This memo tracks a search over 15 crystals that contain gallium. Target mean nearest-neighbour distance: 1.963 Å, within 0.040 Å. Runs use PBE in VASP 6.6.1, one crystal at a time. For every candidate, the mean atomic mass is known in advance. It is given below.

```
candidate          mean atomic mass (u)
Ga2RhRu (P4/mmm)                     86
GaN (NiAs type)                      42
Al6GaBN8 (P-42m)                     22
AlGaSe3 (R3c)                        67
Ga5Mo2 (P4/mbm)                      77
Ta3Ga2 (P4/mbm)                     136
Al5Ga3Sb2As6 (Cm)                    65
YSc6GaN8 (C2/m)                      34
TaGaO4 (I4_1/amd)                    52
GaIn2AuSb4 (R3m)                    123
Al2GaInO6 (R32)                      33
Ga5InAs6 (Cm)                        76
NaEuGa6 (P4/mmm)                     74
TiTaGaO6 (P4_2nm)                    44
GaAgO2 (R3m)                         52
```

Earlier results on crystals that contain gallium are used here. In that group, the mean nearest-neighbour distance is mostly larger where the mean atomic mass is higher.

Al6GaBN8 is calculated first and gives 1.821 Å.

Too low. We choose YSc6GaN8, with a higher mean atomic mass of 34 u. It gives 2.200 Å.

A linear estimate puts the target at about 26 u in mean atomic mass. The nearest candidate left is Al2GaInO6, with 33 u. Result: 1.949 Å.

That matches the target of 1.963 Å. This is the crystal sought.